**Screening crystals that contain tin for a given band gap**

Which of 11 crystals that contain tin has a band gap of 3.265 eV, within 0.200 eV? Candidates are calculated one at a time with HSEsol in VASP. The calculations used crystal structures relaxed with PBE.

Known values of mean atomic mass for each candidate are given in the table.

| candidate | mean atomic mass (u) |
|---|---|
| SrTiSnPbO6 (P4_2/mmc) | 55.7 |
| Ba2TiSnO6 (Amm2) | 53.7 |
| Na2SnPbI6 (P4/m) | 113.3 |
| ZrHfSn2O8 (Pmmm) | 52.9 |
| HfSnO4 (I4_1/a) | 60.2 |
| SnBi2Te4 (I-4m2) | 149.6 |
| Cs2SnPbCl6 (P4/mmm) | 80.4 |
| SnPb2SeS2 (P3m1) | 112.7 |
| MgSnAs2 (Ima2) | 73.2 |
| Si2Ge3Sn7 (P3m1) | 92.1 |
| SnPSe3 (P2_1/c) | 77.3 |

Earlier results for crystals that contain tin show that those with a higher mean atomic mass mostly have a smaller band gap. This was used to guide the choice.

Starting with MgSnAs2, the calculated band gap is 0.000 eV.

The value is below the target, and Ba2TiSnO6, with a lower mean atomic mass of 53.7 u, is tried next. It gives 3.400 eV.

Since the result agrees with 3.265 eV, this crystal is the one that was looked for.